**Identification among crystals of space group R-3m of a crystal with a given elastic constant C11**

The aim is to identify, among 14 crystals of space group R-3m, one whose elastic constant C11 equals 102.7 GPa within 10.0 GPa. Each candidate is calculated separately in UPET using PET-OMat-S. Previous calculations give the following values of the mean nearest-neighbour distance for the candidates.

```
candidate,mean nearest-neighbour distance (Å)
CrFeIr4Ge2,2.548
CrCo3,2.483
LiY3Cd2Pd2,2.889
Ta2NiRuSi2,2.508
RbNbN2,2.345
Co3PtSnS2,2.290
Ta7Cu6,2.594
Zr5Al2C3,2.443
ZnAl4,2.820
LiAl2HgPd4,2.597
TlPb,3.517
HfSi5N8,1.853
CrIn2FeCu4,2.636
Cd2SbCl,2.991
```

Among crystals of space group R-3m, earlier results indicate that a larger mean nearest-neighbour distance mostly goes with a lower elastic constant C11. The choice of candidates follows this trend.

The initial calculation, for RbNbN2, returns 300.3 GPa.

Too high, so LiY3Cd2Pd2 is tried next, with a larger mean nearest-neighbour distance of 2.889 Å. Its result is 65.8 GPa.

Linear estimation from the two latest results points to a mean nearest-neighbour distance near 2.803 Å. The remaining candidate closest to this is ZnAl4 (2.820 Å), for which the result is 102.1 GPa.

The deviation from the target is within the tolerance, which identifies this crystal as the one sought.